Using PET-OMat-S in UPET 0.3.1, runs on Ga2In6Te7S (Amm2) are made at several values of strain along [100] under uniaxial stress until the uniaxial stress comes to 0.87 GPa, within 0.09 GPa. Calculations could be carried out only at the following settings: -2, -1, +1 and +2 %.

The initial run at +1 % returned 0.45 GPa. The present result is too low, and because more stretching needs more tensile stress, the appropriate side of the range is clear. The next run, at +2 %, returned 0.89 GPa.

The target is thus met within the tolerance, and the search concludes. For a result of exactly 0.87 GPa, interpolation between the runs indicates about +1.95 %.